**A survey of crystals of space group P-3m1 for a target minimum direct gap**

To identify, among 10 crystals of space group P-3m1, a crystal with a minimum direct gap of 1.4 eV to within 0.1 eV, rSCAN calculations in GPAW are carried out for one candidate after another. The crystal structures had previously been relaxed with r2SCAN.

The table below gives the mean atomic mass of each candidate, which is known in advance.

| candidate | mean atomic mass (u) |
|---|---|
| Li2HfN2 | 44.1 |
| Ge3Te2Se | 92.0 |
| Pb3Se2S | 135.3 |
| YGa5N6 | 43.5 |
| Li2SnN2 | 32.1 |
| YAl5N6 | 25.7 |
| Pb3Te2Se | 159.3 |
| YIn5N6 | 62.3 |
| Li2TiN2 | 18.0 |
| Si2Ge | 42.9 |

In earlier results for crystals of space group P-3m1, the mean atomic masses and minimum direct gaps have mostly moved in opposite directions, a higher mean atomic mass usually meaning a smaller minimum direct gap. The selection follows this pattern. First in line is YAl5N6, with a calculated minimum direct gap of 1.6 eV. To lower the result, a candidate with a higher mean atomic mass is needed, and Li2SnN2 (32.1 u) is calculated next, giving 2.7 eV. With Li2SnN2, the value has moved in the wrong direction, so factors other than the mean atomic mass must play a part. The search goes on. The next candidate, Ge3Te2Se, has a higher mean atomic mass, namely 92.0 u, since the last result was too high. Its value is 0.2 eV. Of the candidates not yet calculated, YIn5N6, with a mean atomic mass of 62.3 u, lies nearest to the linear estimate of 63.2 u. It gives 0.8 eV. The two most recent results, taken as lying on a straight line, indicate a mean atomic mass of approximately 32.6 u. Si2Ge, with 42.9 u, is closest to this and yields 1.3 eV. As the value lies within the tolerance of the target, this crystal is the one sought, found after five runs.